There are 12 crystals that contain indium to choose from. We want one with an electronic permittivity of 5.78, give or take 0.20. Each candidate is calculated in turn with PBE in the unnamed code.

Earlier calculations give the band gap of each candidate. The table lists them.

```
candidate,band gap (eV)
In2Ag2IBr2Cl (P4mm),1.1
Al2Ga3InN6 (P-4m2),1.4
Sc2AlInN4 (Cm),1.3
Y2Sc3InN6 (C2/m),0.7
ScGa2InN4 (Pm),1.5
CsInBrF2 (Imm2),2.9
Y2ScInN4 (R-3m),0.9
ZnAlInSe4 (I-4),1.5
Al7InAs2P6 (C2),1.6
In2Tl2IBr2Cl (P4mm),1.6
ScAl2InN4 (Pm),2.1
Y2Al2GaInN6 (P1),2.3
```

Earlier results give a useful hint, at least for crystals that contain indium. The band gaps and electronic permittivities mostly move in opposite directions. So a candidate with a larger band gap likely has a lower electronic permittivity.

Y2Sc3InN6 comes first. It gives 9.77. Too high. ScAl2InN4 has a larger band gap, namely 2.1 eV, so it comes next. It gives 5.92. This is the crystal the search was looking for.